At which thickness of a film with (110) faces does the surface energy of MgTe (rock salt) come to 0.479 J/m², to within 0.009 J/m²? This is answered here by r2SCAN calculations using GPAW. The available settings are restricted to 4.2, 8.4, 12.5 and 16.7 Å.

The first run, at 12.5 Å, gives 0.527 J/m².

The value is above the target, and the direction of change is not yet known, so 8.4 Å is tried next. It gives 0.485 J/m².

With this result inside the tolerance, the search is complete after two runs.